Selection of a crystal by effective electron mass from crystals of three elements

An effective electron mass of 0.35 mₑ, to within 0.02 mₑ, is the aim of a search among 10 crystals of three elements. Candidates are calculated one at a time with PBE+D3 in CP2K. Prior to these calculations, the structures had been relaxed with PBEsol. For each candidate, the band gap from earlier calculations is shown in the table.

```
candidate         band gap (eV)
ZnCd2Te3 (Cm)               0.9
SrClF (P4/nmm)              6.0
Si2P2O (Cmc2_1)             1.4
SiSnC2 (P6_3mc)             1.7
RbLiS2 (P3m1)               1.4
Mg5Zn2O7 (C2/m)             2.7
MgZn4O5 (Cm)                1.1
AlIn4N5 (C2/m)              0.5
Li2GeO3 (Cmc2_1)            3.7
ZnSiO3 (R32)                3.2
```

Among crystals of three elements, a larger effective electron mass is mostly seen where the band gap is larger, according to earlier results. This guides the selection. The search starts with SrClF, giving 0.54 mₑ. This is too high, so a crystal with a smaller band gap is taken next: Li2GeO3, with 3.7 eV. It gives 0.53 mₑ. The value lies above the target. The next candidate, SiSnC2, has a smaller band gap (1.7 eV) and yields 0.35 mₑ. For SiSnC2, the result of 0.35 mₑ meets the target of 0.35 mₑ. The search required three runs.